## Controlling the density of Ti2NbMoO8 (C2/m) with the pressure: a worked exercise

We want the pressure at which Ti2NbMoO8 (C2/m) has a density of 5.273 g/cm³. A deviation of up to 0.009 g/cm³ is acceptable. The calculations use optB88-vdW in SIESTA. Runs are possible only at the settings 0, 2, 4 and 8 GPa.

Start with a run at 4 GPa. This gives 5.193 g/cm³. The value so far is too low. We know that pressure raises the density. This tells us which side to search. The next setting is 8 GPa, and it gives 5.278 g/cm³.

This lies within the tolerance, so we are done. The exact target of 5.273 g/cm³ would correspond, by interpolation, to about 7.76 GPa.